We search 17 films with (111) faces for an ionisation energy of 4.71 eV, allowing 0.20 eV either way. One candidate at a time, the ionisation energy is calculated with r2SCAN in GPAW 26.7.0. Earlier calculations provide the band gap of every candidate, as listed here.

```
candidate      crystal structure                    film  band gap (eV)
Cs2TeCl6(111)              Fm-3m                  12.1 Å          2.968
Ca3Br2F4(111)                  –  9 Å, Br at the surface          4.758
Cs2SnBr6(111)              Fm-3m                   6.2 Å          2.257
CaF2(111)                      –   9 Å, F at the surface          7.571
Rb2SnCl6(111)              Fm-3m                  17.5 Å          3.184
Ca2Si(111)          antifluorite                   4.1 Å          0.881
Ba2Si(111)          antifluorite                   4.6 Å          0.373
Mg2Si(111)          antifluorite                   3.7 Å          1.166
Si(111)                  diamond        12.6 Å, H-capped          1.193
Mg2Ge(111)          antifluorite                   7.4 Å          1.008
Rb2S(111)           antifluorite                   9.0 Å          2.194
Cs2TeI6(111)               Fm-3m                  20.1 Å          1.702
Cs2SnI6(111)               Fm-3m                  20.0 Å          0.612
Rb2TeCl6(111)              Fm-3m                  12.2 Å          2.856
Cs2SeBr6(111)              Fm-3m                  18.5 Å          2.192
Sn(111)                  diamond         7.6 Å, H-capped          0.524
CdF2(111)               fluorite                  12.5 Å          3.906
```

Earlier results show that, for films with (111) faces, the ionisation energy is mostly higher where the band gap is larger. This is the rule we use to pick candidates.

We begin with Cs2SnBr6(111), which gives 6.59 eV.

We are too high, which points to a crystal with a smaller band gap. With 0.524 eV, Sn(111) fits, and it gives 4.81 eV.

That makes this crystal the one we wanted, and the search is done.